**Finding the strain along [100] under uniaxial stress that gives AlInP2 (P-4m2) a target band gap**

Target: a band gap of 1.70 eV ± 0.02 eV for AlInP2 (P-4m2). The setting varied is strain along [100] under uniaxial stress, and each run is an r2SCAN calculation in GPAW 26.7.0. The available settings are limited to -3.6, -2.4, -1.2 and 0 %.

At 0 %, the starting point, the result is 1.92 eV. The first run used a setting at one end of the available range, and its value was too high. Only settings on one side therefore remain, and the next is -2.4 %, which gives 1.70 eV. The value is accepted, being within the tolerance, and the search ends.